Runs with r2SCAN in VASP are to find the pressure at which the lattice parameter a of ZrAl3 (I4/mmm) is 3.975 Å, within 0.004 Å. Settings other than 0, 2, 4, 6 and 8 GPa cannot be run.

At 0 GPa the result is 3.997 Å.

So far the value is too high. It is known that pressure usually shortens the lattice parameters, so the next run uses 4 GPa and gives 3.955 Å.

The last two points, joined by a straight line, give about 2.1 GPa. Closest available is 2 GPa, giving 3.976 Å.

The target of 3.975 Å is met within tolerance, so the search stops here.